The biaxial strain in the (100) plane is to be found at which SiGeSn (Imm2) has a strain normal to the plane of -0.82 %, within 0.08 %. Calculations are done with r2SCAN in VASP 6.6.1. No settings other than -1.6, -0.8, +0.8 and +1.6 % are available for runs.

The search begins at -0.8 %, which gives 0.43 %. The value so far is too high. Since a crystal that is stretched in a plane usually gets thinner across it, +1.6 % was run next. It gave -0.77 %. With this, the target of -0.82 % is matched within the tolerance. The search ends here.